# Looking through bismuth-doped crystals for a set value of maximum gap near the Fermi level

The question: which of 13 bismuth-doped crystals has a maximum gap near the Fermi level of 1.113 eV, within 0.100 eV? We calculate the maximum gap near the Fermi level with r2SCAN in the unnamed code, one candidate at a time. From earlier calculations we already know the change in volume per atom of each candidate:

\begin{tabular}{lrrr}
\hline
candidate & crystal structure & defect & change in volume (\%) \\
\hline
YScSi2O7 & C2 & Bi-doped, cell of 33 atoms & 4.4 \\
In2Si2O7 & C2/m & Bi-doped, cell of 33 atoms & 1.9 \\
Ca2Nb2O7 & Fd-3m & Bi-doped, cell of 44 atoms & 0.6 \\
CdSiP2 & I-42d & Bi-doped, cell of 40 atoms & 1.3 \\
Sb4Te4SeS & P1 & Bi-doped, cell of 30 atoms & -0.9 \\
BaAu2SnS4 & C222\_1 & Bi-doped, cell of 32 atoms & 0.3 \\
SnPb5Te4S2 & Pm & Bi-doped, cell of 24 atoms & -0.7 \\
BaScCuSe3 & Cmcm & Bi-doped, cell of 36 atoms & 1.4 \\
GeNi2O4 & spinel & Bi-doped, cell of 28 atoms & 6.8 \\
SiO2 & I-42d & Bi-doped, cell of 48 atoms & 2.9 \\
Ca3GeO & Imma & Bi-doped, cell of 30 atoms & 1.2 \\
CdCu2SnSe4 & I-42m & Bi-doped, cell of 32 atoms & 1.3 \\
MgZnO2 & R-3m & Bi-doped, cell of 32 atoms & 6.6 \\
\hline
\end{tabular}

Earlier results give a guide for bismuth-doped crystals: when the change in volume per atom is larger, the maximum gap near the Fermi level is mostly larger as well.

The first candidate is Bi-doped SiO2, and its maximum gap near the Fermi level comes out as 4.157 eV.

Since the result is above the target, we pick Bi-doped Sb4Te4SeS, with a smaller change in volume per atom of -0.9 %. Result: 0.408 eV.

The last two results, joined by a straight line, suggest a change in volume per atom of about -0.2 %. Nearest among the rest is Bi-doped SnPb5Te4S2 with -0.7 %, and it comes out at 0.546 eV.

Below the target, so we choose Bi-doped BaAu2SnS4, whose change in volume per atom of 0.3 % is larger, and obtain 1.109 eV.

That is within the tolerance, so the search is over.